Calculations with PBEsol+SOC in VASP 6.6.1 are carried out at several values of the pressure until the lattice parameter a of InP (zinc blende) lies within 0.0040 Å of 5.7962 Å. The available runs are limited to the settings 0, 1, 2 and 3 GPa.

At 0 GPa, the starting point, the result is 5.8765 Å. It is known that pressure usually shortens the lattice parameters. With the current value too high, the appropriate next setting is therefore 1 GPa, giving 5.8483 Å.

A linear estimate from the last two results places the target near 2.8 GPa. The closest setting that can be used is 3 GPa, which yields 5.7972 Å. This falls within the tolerance of the target, so the search ends.

For reference, the runs are set out below in the order in which they were made.

| pressure (GPa) | a (Å) |
|---|---|
| 0 | 5.8765 |
| 1 | 5.8483 |
| 3 | 5.7972 |